The aim is to find, among 9 crystals that contain copper, a crystal whose volume per atom equals 11.63 Å³ to within 0.03 Å³. Candidates are evaluated successively by MEAM calculations with LAMMPS.

The following table gives the known mean atomic mass for all candidates.

| candidate | mean atomic mass (u) |
|---|---|
| CoCu3 (Pmmm) | 62.4 |
| Ni2Cu3 (R-3m) | 61.6 |
| CoCu (Pmm2) | 61.2 |
| Cu3Pd (P4/mmm) | 74.3 |
| CuPt3 (Pmmm) | 162.2 |
| NiCu (C2/m) | 61.1 |
| NiCu (Fdd2) | 61.1 |
| NiCu (R-3m) | 61.1 |
| Co3Cu (Cu3Au type) | 60.1 |

As earlier results for crystals that contain copper show, candidates whose mean atomic mass is higher usually have a volume per atom that is larger as well. The search is steered by this trend.

The search starts with NiCu (C2/m), which gives 11.35 Å³. The value lies below the target. The next candidate, Cu3Pd, has a higher mean atomic mass of 74.3 u and gives 12.03 Å³. A linear estimate places the target at a mean atomic mass of about 66.5 u. Among the candidates still available, CoCu3 (62.4 u) lies nearest and returns 11.77 Å³. With the result too high, CoCu is selected for its lower mean atomic mass (61.2 u). Its calculated value is 11.64 Å³. Its result meets the target of 11.63 Å³, so this is the crystal that was looked for.